**The volume per atom of Zr2N2O (P1) as a function of strain along [001] under uniaxial stress, with a search for a target value**

Using PBE in VASP, I searched for the strain along [001] under uniaxial stress that gives Zr2N2O (P1) a volume per atom of 12.70 Å³, within 0.02 Å³. I could only run the calculations at -4.5, -3, -1.5 and 0 %.

The first run, at 0 %, gives 13.02 Å³. Because stretching a crystal usually gives it more volume and the current value is too high, the next setting to try is -1.5 %. It gives 12.92 Å³. A linear estimate gives about -4.8 %. The nearest setting to that is -4.5 %, where the result is 12.71 Å³. This falls within the tolerance, so I ended the search.